**SnO2 (rutile): finding the right share of O replaced by Ge for a target lattice parameter a**

Take SnO2 (rutile). Which share of O replaced by Ge gives it a lattice parameter a of 4.751 Å, to within 0.050 Å? We'll find out by running PET-OMAD-S in UPET. We can't pick any setting we like. We can run at 0, 6.25, 12.5 and 25 %, and only there.

Let's begin at 6.25 %. We get 4.905 Å.

That's too high. One run doesn't tell us which way to go. So we try 0 % next. It gives 4.770 Å.

That is close enough to 4.751 Å. The search is done after two runs.